At which strain along [100] under uniaxial stress does the maximum zone-centre phonon frequency without LO shift of B3AsP2 (I-4m2) come to 759.0 cm⁻¹, within 0.6 cm⁻¹? This question is answered here with GFN1-xTB calculations in tblite. Only the settings -1, -0.5, 0, +0.5 and +1 % were available for the runs.

At 0 %, the first calculation gives 763.6 cm⁻¹.

Because the value is too high and the direction is not yet known, the next run was made at +0.5 %, and it gives 760.7 cm⁻¹.

A straight line through the last two runs reaches the target at about +0.79 %, so the next run was made at the nearest available setting, +1 %, which gives 758.9 cm⁻¹.

This is close enough to the target of 759.0 cm⁻¹, so the search ended after three runs.